# Searching crystals that contain silver for a target mean nearest-neighbour distance

This record follows a search through 11 crystals that contain silver for a mean nearest-neighbour distance of 2.665 Å, within 0.030 Å. Each candidate is calculated in turn with PBE+D4, using CP2K. The following table lists the known mean atomic mass of each candidate.

| candidate | structure | mean atomic mass (u) |
|---|---|---|
| Cs2NaAgF6 | Fm-3m | 51.1 |
| AgBiTeO | P4/nmm | 115.1 |
| GaAgO2 | P6_3/mmc | 52.4 |
| CsAgO | I4/mmm | 85.6 |
| CaAgO2 | Cmme | 45.0 |
| AgBr | rock salt | 93.9 |
| Al2CuAg | Pmm2 | 56.3 |
| LiAgF3 | R3c | 34.4 |
| ZnAg | R-3m | 86.6 |
| Cd4Cu7Ag | Amm2 | 83.5 |
| Rb3K3Ag2O2 | P4mm | 62.1 |

For crystals that contain silver, earlier results suggest that a higher mean atomic mass usually comes with a larger mean nearest-neighbour distance, and the search follows this.

We start with Rb3K3Ag2O2. Its mean nearest-neighbour distance is 2.936 Å. The result lies above the target, so the search moves to a lower mean atomic mass. CaAgO2, at 45.0 u, gives 2.231 Å. A linear estimate from the last two results points to a mean atomic mass of about 55.5 u. The closest candidate left is Al2CuAg, at 56.3 u. It gives 2.648 Å. The search therefore ends with this crystal.